Among 8 crystals that contain dysprosium, one with a maximum zone-centre phonon frequency without LO shift of 277 cm⁻¹, within 20 cm⁻¹, is sought. Calculations use MACE-MPA-0 in MACE, one candidate per run. Earlier calculations provide the following volumes per atom for the candidates.

| candidate | volume per atom (Å³) |
|---|---|
| DyTiSi (P4/nmm) | 20.1 |
| DyNiSb (half-Heusler) | 21.5 |
| DyMg (CsCl type) | 27.3 |
| KDyTe2 (R-3m) | 36.2 |
| DyTlTeSe (R3m) | 32.5 |
| DyYN2 (P4/mmm) | 14.8 |
| DyGaO3 (R3c) | 11.7 |
| SrDyCdSbO6 (F-43m) | 14.5 |

For crystals that contain dysprosium, earlier results link a larger volume per atom to a lower maximum zone-centre phonon frequency without LO shift in most cases. This trend guides which candidate comes next.

DyYN2 is calculated first and gives 428 cm⁻¹. The value is too high. DyTiSi, whose volume per atom is larger at 20.1 Å³, gives 289 cm⁻¹. This is close enough to 277 cm⁻¹. The crystal sought has been found after two runs.